### Crystals that contain aluminium: search for a crystal with the required minimum direct gap

This record covers a search among 15 crystals that contain aluminium for a minimum direct gap of 3.750 eV within 0.100 eV. The minimum direct gap of each candidate was calculated individually, using optB88-vdW in SIESTA 5.4.2.

Values of formation energy for all candidates, taken from previous calculations, were as follows.

| candidate | structure | formation energy (eV/atom) |
|---|---|---|
| Al7Sb3P4 | R3m | -0.46 |
| LuAlGa2O6 | R3 | -2.74 |
| NbAlPb2O6 | Fm-3m | -2.57 |
| Al3B5N8 | Imm2 | -1.09 |
| Al2TeSe | Cm | -0.67 |
| AlAg2BS4 | I-4 | -0.70 |
| Al4PN3 | Cm | -1.25 |
| LuAlGa2Se6 | R3 | -0.90 |
| InAlN2 | P3m1 | -0.88 |
| LaAlO3 | cubic perovskite | -3.67 |
| AlB2N3 | Fmm2 | -1.39 |
| ScAlN2 | P3m1 | -1.93 |
| LaScAl2O6 | R32 | -3.58 |
| AlGa2As3 | P6_3mc | -0.43 |
| LiAlO2 | P4_12_12 | -2.99 |

The choice was guided by earlier results for crystals that contain aluminium, among which a higher formation energy mostly went with a smaller minimum direct gap. The search started with LuAlGa2O6, which gave 2.905 eV. With the result too low, the search moved to a lower formation energy: LaScAl2O6 (-3.58 eV/atom), which gave 3.748 eV. This crystal fulfilled the target, 3.750 eV, and the search ended after two runs.